### The basal-plane phonon-limited resistivity at 300 K of crystals of three elements and the search for a match

There are 10 crystals of three elements to choose from. We want one with a basal-plane phonon-limited resistivity at 300 K of 16.1 μΩ cm, give or take 0.5 μΩ cm. Each candidate is calculated in turn with PBEsol in the unnamed code. Earlier calculations give the Drude plasma energy of each candidate. The table lists them.

| candidate | structure | Drude plasma energy (eV) |
|---|---|---|
| InAgAu2 | P3m1 | 6.6 |
| InNiAu2 | P4/mmm | 5.9 |
| Al3NiCu | P3m1 | 5.7 |
| LaAl2Ge2 | P-3m1 | 4.4 |
| Hf2AlN | R-3m | 4.3 |
| Hf2TaC3 | I4/mmm | 5.6 |
| Ag2RhIr | P3m1 | 5.7 |
| Nb2GaC | R3m | 4.6 |
| Cu2RhIr | P3m1 | 5.8 |
| Ti2AlN | R-3m | 3.6 |

A rule of thumb guides the next pick. In earlier results for crystals of three elements, those with a higher Drude plasma energy mostly have a lower basal-plane phonon-limited resistivity at 300 K. The first candidate is Nb2GaC. Its basal-plane phonon-limited resistivity at 300 K comes out at 12.9 μΩ cm. That falls short. Next is Hf2AlN, whose Drude plasma energy is lower at 4.3 eV. The calculation yields 21.4 μΩ cm. A straight line through the last two results puts the target at a Drude plasma energy of about 4.5 eV. Of the crystals left, LaAl2Ge2 comes closest, at 4.4 eV. It gives 15.8 μΩ cm. This is the crystal the search was looking for.